Goal: a mean nearest-neighbour distance of 2.4479 Å for AlGaSe5 (I-4), within 0.0006 Å, by varying the pressure. All runs use r2SCAN in the unnamed plane-wave code. Runs are possible only at 0, 0.5, 1, 1.5 and 2 GPa.

At 0 GPa, the first calculation gives 2.4578 Å. With the value too high, the search moves toward 0.5 GPa because pressure usually brings the atoms closer together. That run gives 2.4545 Å. The linear estimate from the last two runs is about 1.50 GPa. The next run uses the nearest available setting, 1.5 GPa, and gives 2.4483 Å. With this result inside the tolerance, the search for 2.4479 Å is complete.